The question was at which biaxial strain in the plane normal to [001] the energy above the undeformed crystal of Cs2AgBiBr6 (Fm-3m) reaches 6 meV/atom, within 1 meV/atom. We answered it with LDA calculations in the unnamed plane-wave code. Only the settings +0.75, +1.5, +2.25 and +3 % were available for the runs.

The search began at +1.5 %. The result was 3 meV/atom.

Because the energy rises as the crystal is deformed further and the last result was too low, the next setting followed directly: +2.25 %. Its run gave 6 meV/atom. It lay within the tolerance, and the search stopped there.